### Finding the biaxial strain in the (100) plane at which HfSnO4 (Cmmm) reaches a target volume per atom

Here the biaxial strain in the (100) plane is varied until the volume per atom of HfSnO4 (Cmmm) comes to 12.68 Å³, allowing 0.02 Å³ either way. Each run is a PET-OMat-S calculation in UPET. Only the following settings can be run: -0.8, 0, +0.8 and +1.6 %.

A first run at +1.6 % comes out at 13.01 Å³. Here it helps to recall that stretching a crystal usually gives it more volume. The value is currently too high, so the next run uses 0 % and gives 12.68 Å³. That is within tolerance of the target, so the search stops here.